Among 8 films with (110) faces that contain germanium, I looked for one with an electron affinity of 2.965 eV to within 0.060 eV, running LDA in CP2K on one candidate after the other.

Here is the band gap of each candidate, taken from earlier calculations:

| candidate | crystal structure | film | band gap (eV) |
|---|---|---|---|
| Zn2Ge2As3P(110) | – | 8 Å, P at the surface | 0.45 |
| SiGe(110) | zinc blende | 15.7 Å, H-capped | 0.80 |
| Mg2ZnGeO4(110) | – | 8 Å, Ge at the surface | 1.98 |
| SiGe2Sn(110) | I-42d | 8.4 Å, H-capped | 1.18 |
| CdGeAs2(110) | I-42d | 8.4 Å | 0.59 |
| Ge(110) | Ia-3 | 4.9 Å, H-capped | 1.56 |
| ZnGeAs2(110) | – | 8 Å, As at the surface | 0.38 |
| GeSn(110) | zinc blende | 4.3 Å, H-capped | 1.75 |

The choice follows a trend seen in earlier results for films with (110) faces that contain germanium: those with a larger band gap mostly have a smaller electron affinity.

For SiGe2Sn(110), the first candidate, the result is 3.199 eV. To bring the value down, the next candidate has a larger band gap: GeSn(110) (1.75 eV). The result is 3.019 eV. This is close enough to 2.965 eV, and the search ends here after two runs.